Locating a crystal of required maximum zone-centre phonon frequency without LO shift among crystals that contain vanadium

Among 9 crystals that contain vanadium we look for a crystal whose maximum zone-centre phonon frequency without LO shift is 228.0 cm⁻¹ to within 20.0 cm⁻¹. Each candidate is calculated separately with r2SCAN, using the unnamed code.

The table below gives the mean nearest-neighbour distance of every candidate, taken from earlier calculations.

```
candidate	structure	mean nearest-neighbour distance (Å)
VMoC	I-4m2	2.00
VW2MoC4	Pmm2	2.17
ThVB4	Cmmm	2.03
Ta3VN4	P-6m2	2.18
VWN2	P-6m2	2.12
VWC2	P-3m1	2.14
TaVN2	Imm2	2.12
V3Ge	Pm-3n	2.44
V3Pb	Pm-3n	2.57
```

For crystals that contain vanadium, earlier results suggest that a larger mean nearest-neighbour distance usually comes with a lower maximum zone-centre phonon frequency without LO shift, so the choice follows that trend. We start with ThVB4, which gives 897.1 cm⁻¹. This is too high, so a crystal with a larger mean nearest-neighbour distance is taken next: V3Pb, with 2.57 Å. It gives 238.0 cm⁻¹. Since this value is within the tolerance of the target, the crystal is the one sought, found after two runs.